The question is which of 8 crystals that contain tin has an effective electron mass of 0.253 mₑ, within 0.010 mₑ. The effective electron mass is calculated for one candidate at a time with revPBE in SIESTA. These calculations start from structures relaxed with PBEsol. Earlier calculations give the band gap of each candidate. The table lists these values.

\begin{tabular}{lr}
\hline
candidate & band gap (eV) \\
\hline
TiSnPb2O6 (Amm2) & 2.3 \\
BaAl2SnO6 (I-42m) & 0.9 \\
Mg2SiSnN4 (I-4) & 2.3 \\
Ge3Sn3N8 (R-3m) & 0.6 \\
Ge2SnN4 (R3m) & 1.1 \\
Sr3HfSnO7 (I4mm) & 3.1 \\
HfTiSn2O6 (Amm2) & 2.0 \\
Si2GeSn3N8 (Pm) & 1.3 \\
\hline
\end{tabular}

For crystals that contain tin, the band gap and the effective electron mass tend to rise together. A larger band gap usually means a larger effective electron mass. The search uses this pattern.

The search starts with TiSnPb2O6. The result is 0.378 mₑ. The value is too high. The search moves to a smaller band gap. For HfTiSn2O6, with 2.0 eV, the result is 1.004 mₑ. The step to HfTiSn2O6 went the wrong way. The rule of thumb does not always hold. The band gap is one factor among others. Since the result is too high, the next candidate has a smaller band gap. This is Ge3Sn3N8, at 0.6 eV, and it gives 0.131 mₑ. The last two results, joined by a straight line, suggest a band gap of about 0.8 eV. Among those left, BaAl2SnO6 (0.9 eV) is closest, and it gives 0.261 mₑ. This crystal meets the target of 0.253 mₑ. The search ends here.